### A search among crystals that contain selenium for a target longitudinal speed of sound

This section searches 9 crystals that contain selenium for one whose longitudinal speed of sound equals 4.595 km/s, allowing a deviation of 0.040 km/s. Each candidate is calculated separately in the unnamed code with PBEsol. The following table lists the known mean atomic mass of each candidate.

```
candidate    structure  mean atomic mass (u)
Sn3PbSe2S2      P4/mmm                  98.2
Zn5Te4Se           R3m                  91.6
BeCd4Se5           I-4                  85.4
Al2CuAsSe2       I-4m2                  58.4
Pb4Te3Se           R3m                 161.3
ZnAg2SiSe4         I-4                  78.1
Li2In2SeS3          C2                  52.3
Cu2HgSiSeS3         Cm                  66.4
MgGa2Se4           I-4                  68.5
```

As earlier results for crystals that contain selenium show, those with a higher mean atomic mass mostly have a lower longitudinal speed of sound, and this relationship informs the order in which candidates are examined. As the first candidate, BeCd4Se5 is calculated, yielding a longitudinal speed of sound of 3.853 km/s. This value is too low, so a crystal with a lower mean atomic mass is considered next: Al2CuAsSe2, whose mean atomic mass is 58.4 u. It gives 5.089 km/s. A straight line through the last two results places the target at a mean atomic mass of about 69.2 u. Of the remaining candidates, MgGa2Se4 comes nearest, with 68.5 u, and it gives 3.659 km/s. Drawing a straight line through the two most recent results, the target corresponds to a mean atomic mass of roughly 61.9 u. Among the candidates left, Cu2HgSiSeS3, with 66.4 u, lies closest, and its calculation gives 4.587 km/s. This crystal is therefore the one that was sought, and the search ends after four runs.